Which of 13 films that contain lithium had an electron affinity of 3.44 eV, within 0.20 eV? The electron affinity was calculated for one candidate at a time with LDA in VASP 6.6.1. The band gap of the candidates had been calculated before, and the values appear in the table below.

| candidate | crystal structure | film | band gap (eV) |
|---|---|---|---|
| RbLiO(11-20) | P6_3/mmc | 5.1 Å | 1.192 |
| NaLiNb2O6(0001) | – | 9 Å, Na at the surface | 4.010 |
| KLiNb2O6(0001) | – | 9 Å, K at the surface | 3.231 |
| Li3Sb(11-20) | P6_3/mmc | 6.8 Å | 0.843 |
| Li3ICl2(100) | I4/mmm | 7.8 Å | 3.110 |
| LiZnSb(11-20) | P6_3mc | 6.5 Å | 0.264 |
| Li2TaNbN4(010) | C2/m | 7.6 Å | 0.490 |
| LiF(001) | rock salt | 9.8 Å | 7.149 |
| Li5Br2Cl3(11-20) | R-3m | 7.2 Å | 4.598 |
| LiAsO3(11-20) | R-3 | 9.6 Å | 2.971 |
| Li2NbBiO6(11-20) | R-3 | 5.1 Å | 1.253 |
| LiBSe2(11-20) | P3m1 | 7.0 Å | 1.270 |
| LiGaO2(11-20) | R-3m | 7.2 Å | 2.459 |

This rule held for films that contain lithium in earlier results: those with a larger band gap mostly had a smaller electron affinity. It shaped the order of the search.

1. First came Li3ICl2(100), and its electron affinity turned out to be 2.15 eV.
2. With the result too low, the next pick was LiBSe2(11-20), whose band gap was smaller at 1.270 eV. It gave 3.68 eV.
3. With the result too high, the next pick was LiGaO2(11-20), whose band gap was larger at 2.459 eV. It gave 3.62 eV.

With that result, the search had found its crystal after three runs.